The aim here is to find the biaxial strain in the (0001) plane at which SnSe2 (CdI2 type) attains a band gap of 0.45 eV, to within 0.01 eV. The answer comes from calculations with PBE+D3(BJ), run in GPAW. Within this study, a crystal can be computed at -1.5, -1, -0.5 and 0 % only.

A first calculation at 0 % yields 0.35 eV.

Since the first run already used an extreme setting and its result came out too low, there was no choice about the direction of the next step. That step was −1 %, with a result of 0.42 eV.

On a linear estimate from the last two runs, the target lies near −1.43 %. The nearest setting on offer is −1.5 %, with a result of 0.45 eV.

With this result inside the tolerance, the search is complete after three runs.